**A crystal with a set band gap among crystals that contain magnesium**

The aim is to find, among 10 crystals that contain magnesium, one with a band gap of 0.8 eV, within 0.1 eV. Candidates are calculated one by one with PBE in ABINIT 10.8.3.

The table lists the formation energy for each candidate, taken from earlier calculations.

| candidate | formation energy (eV/atom) |
|---|---|
| MgZn5Cd2Se8 (P3m1) | −0.735 |
| MgO (zinc blende) | −2.568 |
| CaMgGe2O6 (R-3) | −2.168 |
| MgZn3S4 (P-43m) | −0.963 |
| MgSiN2 (P3m1) | −0.820 |
| MgPbSe2 (P3m1) | −0.785 |
| MgZn5Cd2S8 (P3m1) | −0.830 |
| Mg2AsBr (R3m) | −0.763 |
| MgZn5Cd2Te8 (P3m1) | −0.493 |
| MgZn4S5 (I-4m2) | −0.935 |

Earlier results for crystals that contain magnesium show that a higher formation energy mostly goes with a smaller band gap. This guides the choice.

The first candidate is MgZn5Cd2S8, with a band gap of 1.6 eV. Since the result lies above the target, MgZn5Cd2Te8 comes next, with a higher formation energy of −0.493 eV/atom. Its value is 0.9 eV. This is the crystal the search was looking for.